Which of 9 films with (11-20) faces that contain selenium has a maximum atomic spin moment of 3.48 μB within 0.07 μB? Candidates are calculated one at a time with PBE in VASP 6.6.1.

Known mean nearest-neighbour distances of the candidates, from earlier calculations, are as follows.

| candidate | crystal structure | film | mean nearest-neighbour distance (Å) |
|---|---|---|---|
| Fe2TeSe(11-20) | P-6m2 | 6.0 Å | 2.341 |
| MnNiTeSe(11-20) | P3m1 | 5.8 Å | 2.437 |
| MnCuSe2(11-20) | R-3m | 5.6 Å | 2.512 |
| KGdSeO(11-20) | R3m | 5.8 Å | 2.475 |
| Ti5Se2S3(11-20) | – | 8 Å, Se at the surface | 2.463 |
| MnCdSe2(11-20) | R3m | 6.4 Å | 2.531 |
| ErTlTeSe(11-20) | R3m | 4.3 Å | 2.885 |
| MnFeSe2(11-20) | P-3m1 | 7.6 Å | 2.472 |
| FeCuSe2(11-20) | P3m1 | 5.9 Å | 2.333 |

Among films with (11-20) faces that contain selenium, mean nearest-neighbour distance and maximum atomic spin moment mostly rise together in earlier results: a larger mean nearest-neighbour distance goes with a larger maximum atomic spin moment. The search uses this. The first candidate is KGdSeO(11-20), with a maximum atomic spin moment of 6.77 μB. The result is above the target, so the next candidate has a smaller mean nearest-neighbour distance: FeCuSe2(11-20), at 2.333 Å. It gives 2.55 μB. By a linear estimate from the last two results, the target lies at a mean nearest-neighbour distance near 2.364 Å. Fe2TeSe(11-20), at 2.341 Å, is the closest remaining candidate and gives 2.46 μB. Against the rule of thumb, Fe2TeSe(11-20) moved the result away from the target. The mean nearest-neighbour distance does not determine the outcome alone. The search goes on. To raise the value, a crystal with a larger mean nearest-neighbour distance is taken: MnNiTeSe(11-20), at 2.437 Å. Its result is 3.51 μB. This crystal satisfies the requirement, so no further candidates are checked. Total: four runs.